# Finding the strain along [110] under uniaxial stress at which ZnSe (zinc blende) reaches a given band gap

We wish to determine the strain along [110] under uniaxial stress for which ZnSe (zinc blende) has a band gap of 0.917 eV, allowing a tolerance of 0.010 eV. Each trial is a calculation with PBEsol+SOC, carried out in GPAW 26.7.0. The crystal structures used here had previously been relaxed with r2SCAN. Calculations are available only at the following settings: 0, +1.5, +3 and +4.5 %.

The calculation at +1.5 %, our starting point, gives 0.992 eV. This is too high. With a single run the direction is not yet known, so a second run is made at +4.5 %. It gives 0.886 eV.

A linear estimate from the last two results places the target near +3.6 %. We therefore run at +3 %, the nearest setting available, and obtain 0.937 eV. The search ends without a suitable setting. The results for +3 % and +4.5 %, which are adjacent settings, lie on either side of 0.917 eV, yet neither is within the tolerance. Of the two, +3 % comes closest, giving 0.937 eV. Interpolating linearly between them, one would reach the target at about +3.6 %.